# Finding the pressure that gives Sc4S3O3 (P2/m) the wanted minimum direct gap

Here's a search for the pressure at which Sc4S3O3 (P2/m) has a minimum direct gap of 0.17 eV (tolerance 0.02 eV). All runs are r2SCAN, done in the unnamed code. We can only run at 0, 4, 8 and 12 GPa, which means the closest match among those is the best we can report.

The first setting tried is 0 GPa, which gives 0.48 eV.

Since the first run used an extreme setting and its value was too high, the search can only move one way from there. The next run, with 4 GPa, gave 0.36 eV.

From the last two runs, a linear estimate gives about 10.3 GPa. The next run is at 12 GPa, the closest setting available, and it gives 0.17 eV.

This one is inside the tolerance, which ends the search.